We run tblite 0.8.0 with GFN1-xTB on Ti2N (rutile) and change the strain along [110] under uniaxial stress until the transverse strain lands on 0.62 %, within 0.06 %. We can only run calculations at -1.5, -0.75, +0.75 and +1.5 %, so those are the settings we have to work with.

Our first try is at −0.75 %, and it comes out at 0.32 %. Right now we are too low. Here the physics helps: a crystal that is stretched in one direction usually shrinks across it. That points us to −1.5 %, which gives 0.63 %.

That is within the tolerance, so we stop here after two runs. Interpolating between our runs, exactly 0.62 % lies at about −1.476 %.